**A search of films with (10-10) faces for a given ionisation energy**

The target is an ionisation energy of 5.63 eV, within 0.07 eV, among 10 films with (10-10) faces. Calculations with HSE06 in VASP were done for one candidate at a time. Before these calculations, the structures were relaxed using a different method, r2SCAN. The table below lists the band gap of each candidate, taken from earlier calculations.

```
candidate          crystal structure             film  band gap (eV)
GaSb(10-10)                 wurtzite           14.9 Å            1.0
Cs2ScCoBr6(10-10)              P-3m1            6.6 Å            2.1
Al5GaN6(10-10)                  P31m           14.1 Å            4.2
InN(10-10)                  wurtzite           12.3 Å            0.9
Li2SnF6(10-10)                 P-31m           17.5 Å            7.8
SiC(10-10)                  wurtzite  8.0 Å, H-capped            4.0
BN(10-10)                   wurtzite            6.6 Å            5.6
MgPb3S4(10-10)                  R-3m            3.5 Å            1.0
InSb(10-10)                 wurtzite           11.9 Å            1.1
CdSe(10-10)                 wurtzite           15.2 Å            1.9
```

In earlier results for films with (10-10) faces, the band gap and the ionisation energy mostly rise together, with a larger band gap going with a higher ionisation energy, and this guided the choice.

I began with GaSb(10-10), which gives 4.80 eV.

The result falls short of the target, so Cs2ScCoBr6(10-10) was chosen for its larger band gap (2.1 eV). It gives 4.05 eV.

The result for Cs2ScCoBr6(10-10) moved away from the target, against the rule of thumb, so the band gap is clearly not all that matters. The search continues below. Since the result is too low, I moved to Al5GaN6(10-10), whose band gap is larger at 4.2 eV, and this gives 6.64 eV.

Based on a straight line through the last two results, the band gap needed is about 3.4 eV. The closest remaining candidate is SiC(10-10) (4.0 eV), giving 5.60 eV.

This is close enough to 5.63 eV to meet the tolerance, so this crystal is the one that was wanted.